Which of 15 arsenic-doped crystals that contain sulfur has a maximum gap near the Fermi level of 0.41 eV, within 0.03 eV? We answer this by calculating candidates one by one with PBE+D3(BJ) in the unnamed code.

The table below lists the distance to the site's neighbours of each candidate, taken from earlier calculations.

```
candidate    crystal structure                                                                defect  mean distance to neighbours (Å)
W2SeS3                   P-3m1                                            As-doped, cell of 36 atoms                             2.54
SnSeS                     P3m1                                            As-doped, cell of 27 atoms                             2.73
Hf2Sn2Se3S5                 Cm                                            As-doped, cell of 24 atoms                             2.67
W3MoS8                    Pmm2                                            As-doped, cell of 24 atoms                             2.53
SiSeS                     Pban                                            As-doped, cell of 48 atoms                             2.36
WS2                   P6_3/mmc  As-doped, +2.4% biaxial strain in the (0001) plane, cell of 24 atoms                             2.54
Mo4Se3S5                  P3m1                                            As-doped, cell of 36 atoms                             2.53
WSeS                      C2/m                                            As-doped, cell of 24 atoms                             2.53
InSbTe2S                   R3m                                            As-doped, cell of 35 atoms                             2.91
WMo3Se3S5                   Pm                                            As-doped, cell of 24 atoms                             2.54
WMoSe2S2                 P-6m2                                            As-doped, cell of 24 atoms                             2.53
MoSeS                      R3m    As-doped, −3% biaxial strain in the (0001) plane, cell of 36 atoms                             2.51
W4SeS7                    P3m1                                            As-doped, cell of 48 atoms                             2.55
GaS                       R-3m  As-doped, +2.4% biaxial strain in the (0001) plane, cell of 64 atoms                             2.43
Al2SeS                   P-6m2                                            As-doped, cell of 72 atoms                             2.42
```

Since earlier results for arsenic-doped crystals that contain sulfur show that a larger distance to the site's neighbours mostly goes with a smaller maximum gap near the Fermi level, this trend serves as a guide in the search. For As-doped Al2SeS, the first candidate, the result is 0.88 eV. Being above the target, this points to a larger distance to the site's neighbours, so we try As-doped SnSeS at 2.73 Å. It yields 0.25 eV. A linear estimate from the last two results suggests a distance to the site's neighbours near 2.65 Å. The closest remaining candidate is As-doped Hf2Sn2Se3S5, at 2.67 Å, which yields 0.20 eV. Here the rule of thumb fails: As-doped Hf2Sn2Se3S5 lies further from the target, which shows that the distance to the site's neighbours is not the only factor. Being below the target, this points to a smaller distance to the site's neighbours, so we try As-doped WS2 at 2.54 Å. It yields 0.40 eV. It matches the target of 0.41 eV, and the search stops with this crystal.